**Locating the thickness of a film with (110) faces that yields a desired mean nearest-neighbour distance for LiIn (CsCl type)**

At which thickness of a film with (110) faces does the mean nearest-neighbour distance of LiIn (CsCl type) reach 2.9844 Å, within 0.0004 Å? We answer this with PET-MAD-S 1.6 calculations in UPET 0.3.1. No setting other than 4.7, 9.4, 14.2 and 18.9 Å can be sampled.

At 9.4 Å, the initial calculation yields 2.9859 Å. This is too high, and one run does not show which direction lowers it. A second run at 18.9 Å gives 2.9814 Å. Between 9.4 Å and 18.9 Å the result crosses the target, so the run at 14.2 Å follows, giving 2.9844 Å. The search is complete after three runs, since this value matches the target within the tolerance.